Finding the biaxial strain in the (100) plane that gives FeB (Pnma) a chosen density

This section looks for the biaxial strain in the (100) plane at which FeB (Pnma) has a density of 7.023 g/cm³. A deviation of 0.010 g/cm³ is allowed. The calculations use PBE in VASP. We were limited to runs at -2.4, -1.2, 0, +1.2 and +2.4 %.

At +2.4 %, the first run gives 6.821 g/cm³. So far the result is too low. Since stretching a crystal usually lowers its density, the next setting should be 0 %. The run with 0 % gives 6.956 g/cm³.

The last two runs define a straight line. This line reaches the target at roughly -1.2 %. The run at the nearest setting, -1.2 %, gives 7.026 g/cm³. The result matches 7.023 g/cm³ within the tolerance. So the search stops after three runs.